A search is made among 9 crystals that contain palladium for an elastic constant C33 of 218.36 GPa, within 6.00 GPa. One candidate at a time is calculated, with PBE in VASP 6.6.1. Earlier calculations give the following values of formation energy for the candidates.

| candidate | structure | formation energy (eV/atom) |
|---|---|---|
| Pd2Si | I4/mmm | −0.6179 |
| Ni2Pd | CdI2 type | 0.0667 |
| Zn2NiPd | P4/mmm | −0.3783 |
| PdAs2O6 | P-31m | −0.8948 |
| Rb2PdC2 | P-3m1 | −0.0294 |
| MnAlNiPd | P4mm | −0.4494 |
| PdIr | P4/mmm | 0.1853 |
| NiAu2Pd | P4/mmm | 0.0048 |
| NiPd | P-3m1 | 0.0805 |

The choice was guided by earlier results for crystals that contain palladium: where the formation energy is higher, the elastic constant C33 is mostly higher as well. A first calculation, for NiPd, gives 267.67 GPa. Since the last value exceeds the target, a candidate with a lower formation energy is chosen. Rb2PdC2 (−0.0294 eV/atom) gives 217.31 GPa. The target of 218.36 GPa is met by this crystal. The search is complete after two runs.